The pressure at which the minimum direct gap of K2CuAs (Cmcm) equals 1.393 eV, to within 0.005 eV, is found by calculations in GPAW with r2SCAN+D3(BJ). The structures used here are those relaxed with PBE. Admissible settings: 0, 1.5, 3 and 4.5 GPa. No intermediate values can be computed.

The first run, at 0 GPa, gives 1.493 eV. The first run used a setting at one end of the range, and its value was too high. Only settings on one side remain, so the next run uses 1.5 GPa. It gives 1.461 eV. Fitting a straight line to the last two runs gives roughly 4.7 GPa. The closest setting is 4.5 GPa, where the value is 1.391 eV. The result lies within the tolerance, and the search stops here, after three runs.